For BPO4 (I-4), the share of O replaced by S is sought at which the volume per atom comes to 16.64 Å³ (within 0.40 Å³). The runs use PBEsol in Quantum ESPRESSO. Only the settings 0, 25, 50, 75 and 100 % are available for runs.

A first run at 0 % yields 10.65 Å³. The value from the first run, taken at an end of the range, is too low. This leaves the settings on one side only, and 50 % comes next, giving 14.94 Å³.

By a straight line through the last two points, the target lies at about 70 %. 75 % is nearest and gives 16.79 Å³. The result is close enough to 16.64 Å³, and the search is complete after three runs.